Which of 11 crystals that contain oxygen has a minimum direct gap of 1.7 eV, within 0.2 eV? This was determined by calculating the minimum direct gap of one candidate at a time in Quantum ESPRESSO 7.5 with PBE+D3(BJ). The crystal structures had been relaxed beforehand with PBE, a different method from the one used here. The known values of mean atomic mass for all candidates are given in the following table.

```
candidate  structure  mean atomic mass (u)
GaInCdO4         R3m                    52
NaNO3            R3m                    17
SiSbAsO7        P6_3                    34
GeO2          P3_121                    35
LaLuAl2O6        R32                    46
AlPO4           P2_1                    20
MgZn6O7         Imm2                    38
InGaZnO4         R3m                    45
LiNO3            R3m                    14
Li3PO4          Pnma                    14
GaIn3O6           R3                    51
```

Among crystals that contain oxygen, minimum direct gap mostly falls as mean atomic mass rises according to earlier results. This trend was used to pick the next candidate.

Li3PO4 was calculated first and gives 5.9 eV.

To bring the result down, GaIn3O6 was tried, having a higher mean atomic mass of 51 u. It gives 1.3 eV.

The linear estimate based on the last two points gives a mean atomic mass of about 48 u. Among the candidates not yet calculated, LaLuAl2O6 is closest at 46 u. It gives 5.0 eV.

No crystal meeting the criterion was identified in three runs. The required mean atomic mass is estimated to lie between 46 u and 51 u, judging from the results obtained and the rule followed in the search. None of the candidates not yet computed has a value in that range. The best result was recorded for GaIn3O6: 1.3 eV.